The aim was a volume per atom of 8.336 Å³ for MgSiO3 (Cmcm), to within 0.010 Å³, by adjusting the strain along [100] under uniaxial stress. The calculations used CHGNet 0.3.0 in the chgnet package. Please keep in mind that only -1.2, 0, +1.2 and +2.4 % can be computed. Intermediate settings are not accessible.

At -1.2 %, the calculation gives 8.265 Å³.

Because stretching a crystal usually gives it more volume, and the current value is too low, the appropriate next step is 0 %. The run there gives 8.335 Å³. This agrees with 8.336 Å³ within the tolerance, so no further runs are needed.